# Biaxial strain in the (110) plane as a route to a target volume per atom in MnCo7 (P4/mmm)

Calculations with PBE in VASP are used to find the biaxial strain in the (110) plane at which MnCo7 (P4/mmm) has a volume per atom of 11.29 Å³. A deviation of up to 0.03 Å³ is accepted. The search is limited to the settings -2, -1, 0, +1 and +2 %, since runs are possible there and nowhere else.

The first run, at +1 %, gives 11.44 Å³.

The current result is too high, and stretching a crystal usually gives it more volume. The search therefore continues with 0 %, which gives 11.29 Å³.

This result is close enough to the target, so no further run is needed.